Which biaxial strain in the (0001) plane gives WMoSeS3 (P3m1) the wanted volume per atom

Goal: a volume per atom of 16.612 Å³ for WMoSeS3 (P3m1), within 0.040 Å³, by choice of biaxial strain in the (0001) plane. The runs are done with PET-OMAD-S+D3(BJ) in UPET 0.3.1. Only the settings -1.6, -0.8, 0, +0.8 and +1.6 % are available for runs.

We start at +0.8 % and obtain 17.153 Å³. It is known that stretching a crystal usually gives it more volume. The value so far is too high, so the next run uses 0 %, with a result of 16.939 Å³. The direction was right, the step too short. Going further to -1.6 % gives 16.521 Å³. Since the runs at -1.6 % and 0 % bracket the target, we try -0.8 % in between and get 16.731 Å³. No available setting meets the target of 16.612 Å³. It lies between the results for the neighbouring settings -1.6 % and -0.8 %, but both miss the tolerance. The best of the two is -1.6 %, which gives 16.521 Å³. Linear interpolation places the target near -1.25 %.

The following table summarizes every run in the order in which it was performed.

| strain (%) | volume per atom (Å³) |
|---|---|
| 0.8 | 17.153 |
| 0 | 16.939 |
| -1.6 | 16.521 |
| -0.8 | 16.731 |